Finding the right biaxial strain in the (100) plane for a chosen band gap in NaBF4 (Cmcm)

The aim is to find the biaxial strain in the (100) plane that gives NaBF4 (Cmcm) a band gap of 7.895 eV, within 0.006 eV. This is worked out with a series of calculations using PBEsol in VASP. Results can be obtained for -0.5, 0, +0.5 and +1 % and nothing in between.

At 0 %, the first calculation comes out at 7.975 eV.

That is too high, and a single run does not show which way to go, so the next run is at -0.5 %. It gives 8.014 eV.

A linear estimate from the last two runs points to about +1.03 %. The nearest setting we can use is +1 %, and it gives 7.897 eV.

This meets the target of 7.895 eV within the tolerance, so no further runs are needed. In all, the search took three runs.